### Crystals that contain tantalum with a prescribed formation energy

Problem: which of 11 crystals that contain tantalum has a formation energy of -1.463 eV/atom, within 0.060 eV/atom? The formation energy is calculated with PBE+D3(BJ) in GPAW, one candidate at a time. The table below gives the known mean atomic mass of each candidate.

```
candidate,mean atomic mass (u)
Ta2ReMoTe4S4 (Pm),106.9
TaInGe2Te8 (Cm),121.8
Ta2W2TeSe7 (P3m1),117.5
TaWMo2Se8 (Cm),99.0
ScTaCl8 (P2),51.0
Ta3ReTe4S4 (Pm),114.0
TaNb3S8 (P3m1),59.7
TaSbAs2Cl2 (P3m1),87.2
TaNbMo2O11 (R3m),42.8
LuTaSe2S2 (Pm),96.3
ZrHfTa2Te8 (P2/m),137.7
```

For crystals that contain tantalum, earlier results indicate that the formation energy is mostly higher where the mean atomic mass is higher. The choice of candidates follows this trend.

The first candidate is TaNbMo2O11. Its formation energy comes out at -2.326 eV/atom.

The value is below the target. The next candidate, TaSbAs2Cl2, has a higher mean atomic mass of 87.2 u and yields -0.252 eV/atom.

A line through the last two points meets the target at a mean atomic mass of about 61.3 u. TaNb3S8, with 59.7 u, lies closest and yields -1.189 eV/atom.

Fitting a straight line to the last two results gives a mean atomic mass of roughly 51.7 u. Of those left, ScTaCl8 (51.0 u) is nearest, and its value is -1.736 eV/atom.

The search ends without a match. From the results so far and the rule that guided the search, the wanted crystal should have a mean atomic mass between 51.0 u and 59.7 u, but none of the untried candidates falls in that interval. The closest result was that of ScTaCl8, at -1.736 eV/atom.